# Solving for biaxial strain in the (11-20) plane: the volume per atom of NbN (NiAs type)

The task: find the biaxial strain in the (11-20) plane at which NbN (NiAs type) has a volume per atom of 11.071 Å³, to within 0.010 Å³. We compute with PET-OMat-S in UPET 0.3.1. Only -0.5, 0, +0.5 and +1 % are available as settings for the runs.

At 0 %, the first calculation yields 10.931 Å³. We know that stretching a crystal usually gives it more volume. With the current value too low, this points to +1 %, which yields 11.068 Å³. This matches the target 11.071 Å³ within the tolerance, so no further run is needed. The search uses two runs.